**Finding the strain along [100] under uniaxial stress at which ZnIn2O4 (Pnma) reaches a wanted band gap**

For ZnIn2O4 (Pnma), we ask which strain along [100] under uniaxial stress gives a band gap of 0.70 eV, with a tolerance of 0.01 eV, and answer it with PBEsol runs in VASP 6.6.1. Runs can be performed at -2.4, -1.2, 0, +1.2 and +2.4 %, but not at any intermediate setting.

We start at 0 %, which gives 0.67 eV.

This is too low, and one run does not show which way to go, so we try -1.2 %, which gives 0.70 eV. That result meets the target of 0.70 eV within the tolerance, and we stop after two runs.